At which biaxial strain in its plane does the mean nearest-neighbour distance of Sb2Te2S (single layer) reach 2.9051 Å, within 0.0010 Å? Calculations with PBEsol in VASP 6.6.1 answer this. Calculations are available only at the following settings: 0, +0.75, +1.5 and +2.25 %.

The first run, at 0 %, gives 2.8858 Å. The value so far is too low. Since stretching a crystal usually moves its atoms apart, the next run moves to +1.5 %, which gives 2.8988 Å. A straight line through the last two runs reaches the target at about +2.23 %. The nearest available setting is +2.25 %, which gives 2.9052 Å. The search is complete, since the result now meets the target of 2.9051 Å within the tolerance. It used three runs.

For reference, the runs are repeated below in the sequence in which they were performed.

\begin{tabular}{lr}
\hline
strain (\%) & mean nearest-neighbour distance (Å) \\
\hline
0 & 2.8858 \\
1.5 & 2.8988 \\
2.25 & 2.9052 \\
\hline
\end{tabular}